We look for a shear modulus of 15.57 GPa, within 1.00 GPa, among 9 crystals of three elements. Each candidate is calculated in turn with GFN1-xTB in tblite 0.8.0.

From previous calculations, the mean nearest-neighbour distances of the candidates are:

| candidate | structure | mean nearest-neighbour distance (Å) |
|---|---|---|
| Cu3AgCl4 | P-43m | 2.4130 |
| In4As3P | Cmm2 | 2.6032 |
| Si2Ge5Sn5 | Cm | 2.5084 |
| ZrSi3C4 | Amm2 | 1.9569 |
| FeB3N4 | P-6m2 | 1.5310 |
| Cu3I2Br | Cc | 2.5999 |
| In4P3N | P-43m | 2.4179 |
| AlGa2P3 | P3m1 | 2.4203 |
| Si5GeSn2 | Amm2 | 2.4468 |

To choose among the candidates, we use what earlier results show for crystals of three elements: a larger mean nearest-neighbour distance mostly comes with a lower shear modulus. We start with AlGa2P3. Its shear modulus comes out as 37.64 GPa. Too high, so a larger mean nearest-neighbour distance is wanted next. In4As3P, with 2.6032 Å, gives 15.39 GPa. This crystal is the one that was looked for, so the search stops here.